Which pressure gives Zr2TiGeO8 (Cm) a minimum direct gap of 4.089 eV, within 0.006 eV? Runs with r2SCAN in VASP settle it. You can run the calculation at 0, 5, 10, 15 and 20 GPa, but at no other setting.

A first calculation at 0 GPa yields 3.978 eV. Since the first run, at an extreme setting, came out too low, the search can only move in one direction. 5 GPa is next and yields 4.022 eV. Right direction, too small a step. The next run is further on, at 15 GPa, and gives 4.073 eV. From a straight line through the last two points, the target lies at about 18.1 GPa. At 20 GPa, the nearest available setting, the run gives 4.093 eV. The result is close enough to 4.089 eV, and the search ends here.